Tuning the minimum direct gap of K6Si2O7 (P2_1/c) by pressure

We looked for the pressure at which the minimum direct gap of K6Si2O7 (P2_1/c) comes to 4.220 eV, allowing a tolerance of 0.060 eV. Each run used PBE in VASP. Bear in mind that we can only look at 0, 4, 8 and 16 GPa, since those are the settings for which runs can be done here.

At 16 GPa, the starting point, the result is 4.774 eV. The first run sat at one end of the available settings and its value came out too high. That leaves only the settings on one side, so the next run uses 4 GPa, which gives 3.934 eV. A straight-line estimate through the last two runs lands at about 8.1 GPa. Since 8 GPa is the nearest available setting, that was run next, giving 4.262 eV. That is close enough to the target of 4.220 eV, and the search ends.